For GaCuSe2 (I-42d), the question is which pressure gives a lattice parameter a of 5.669 Å, with a tolerance of 0.006 Å. The runs use PBE in CP2K. Calculations are available only at 0, 1, 2, 3 and 4 GPa.

The calculation at 0 GPa, the first in the series, gives 5.704 Å. So far the value is too high. It is known that pressure usually shortens the lattice parameters, and this points to 2 GPa as the next setting. The calculation there gives 5.643 Å.

A straight line through the last two runs reaches the target at about 1.1 GPa. The nearest available setting is 1 GPa, which gives 5.673 Å. Since the value is now within the tolerance, no further runs are needed. The search took three runs in all.